**Selecting from crystals of space group Cm that contain phosphorus by density**

The task is to find a crystal with a density of 4.652 g/cm³, within 0.080 g/cm³, among 11 crystals of space group Cm that contain phosphorus. The density of each candidate is computed separately with MACE-MPA-0 in MACE.

The mean atomic mass is already known for each candidate:

| candidate | mean atomic mass (u) |
|---|---|
| Al2GaP3 | 36.10 |
| Al5Sb2As2P | 55.92 |
| YAl3P4 | 36.72 |
| Al5InAs2P4 | 43.62 |
| Ga5As3P2 | 63.53 |
| Bi2Sb2PClO4 | 79.19 |
| AlGaAsP | 50.65 |
| Al5GaAs5P | 50.85 |
| AlGa3In2As5P | 72.61 |
| B3AsP2 | 28.22 |
| Al8In2Sb2As3P5 | 53.43 |

Among crystals of space group Cm that contain phosphorus, a higher mean atomic mass mostly goes with a higher density, according to earlier results. The search uses this rule.

1. We begin with Al2GaP3 and obtain 2.869 g/cm³.
2. The result is below target, so a higher mean atomic mass is called for. Ga5As3P2 has 63.53 u and comes out at 4.694 g/cm³.

The target is met by Ga5As3P2, which gives 4.694 g/cm³. This required two runs.